Finding the shear strain between [1-100] and [0001] that gives CoNi2Si6 (P-3m1) a chosen mean nearest-neighbour distance

Task: find the shear strain between [1-100] and [0001] that gives CoNi2Si6 (P-3m1) a mean nearest-neighbour distance of 2.311 Å, within 0.001 Å. The answer comes from PBE calculations done in GPAW 26.7.0. The search is limited to the settings 0, +2.25, +4.5 and +6.75 %, since runs are possible there and nowhere else.

The search starts at 0 %. The result is 2.320 Å.

An end setting was tried first, and the value it gave lies above the target. The remaining candidates are therefore all on one side. +4.5 % is next and yields 2.314 Å.

Drawing a straight line through the last two results puts the target near +6.8 %. The next run is at +6.75 %, the nearest setting available, and gives 2.311 Å.

This result is close enough to the target, so no further run is needed.